A change in volume per atom of −8.59 %, within 0.50 %, was sought for Ga3InSe3S (P3m1) by varying the pressure. All runs were performed with r2SCAN+D3(BJ) in GPAW. Results can be obtained at 1.5, 3, 4.5 and 6 GPa, and at no other settings.

The first run, at 3 GPa, gave −7.39 %. The result exceeds the target. Since one run cannot indicate the direction, a further run was made at 1.5 GPa, which yielded −4.36 %.

The direction proved wrong, and a run on the opposite side at 6 GPa gave −11.86 %. A straight line through the last two runs reaches the target at about 4.0 GPa. The nearest available setting, 4.5 GPa, gave −9.81 %. No setting was found to meet the target. Results for 3 GPa and 4.5 GPa, which are adjacent among the available settings, enclose −8.59 %, yet both lie outside the tolerance. Linear interpolation places the target near 3.7 GPa. The closest result, −7.39 %, was obtained for 3 GPa.